## Finding the share of N replaced by O that gives HfTi3N4 (Cmmm) the wanted lattice parameter a

Which share of N replaced by O gives HfTi3N4 (Cmmm) a lattice parameter a of 6.083 Å, within 0.001 Å? Calculations with PBEsol in VASP will tell us. Our options for the calculation are 0, 6.25, 12.5 and 25 %. Any answer has to be one of these.

The first run, at 6.25 %, gives 6.064 Å. Lower than we want. A single run can't show the direction, so we take 0 % next and get 6.054 Å. From a linear estimate based on the last two runs, the target should be near 18.1 %, so the next run is at 12.5 %, the nearest available, giving 6.074 Å. Still short of the target after that step, so the next run goes further, to 25 %. It gives 6.083 Å. Close enough to 6.083 Å, and the search ends after four runs.